# Tuning the minimum direct gap of Mg3Zn2O5 (R-3m) by pressure

The pressure giving Mg3Zn2O5 (R-3m) a minimum direct gap of 2.61 eV (within 0.01 eV) is sought. Each run uses PBE in SIESTA 5.4.2. Runs are available only at 0, 2, 4 and 8 GPa.

Run 1, at 4 GPa: 2.49 eV.

Value too low. Probe at 8 GPa to find the direction: 2.61 eV. The result is close enough to 2.61 eV. Search ends.